Tuning the lattice parameter c of Si5C3 (R3m) by pressure

This search looks for the pressure at which Si5C3 (R3m) has a lattice parameter c of 42.00 Å, within 0.02 Å. Each run uses PBE+D3(BJ) in VASP. Runs are available only at 0, 1, 2 and 3 GPa.

Run one is at 0 GPa and gives 42.38 Å. So far the result is too high. Because pressure usually shortens the lattice parameters, the search moved to 2 GPa. That run gave 42.12 Å. A straight line through the last two results meets the target near 2.9 GPa. The run at 3 GPa gives 42.00 Å. The target of 42.00 Å is reached within the tolerance. The search ends here after three runs.

The table below lists all runs described above, in the order in which they were made.

```
pressure (GPa)  c (Å)
0               42.38
2               42.12
3               42.00
```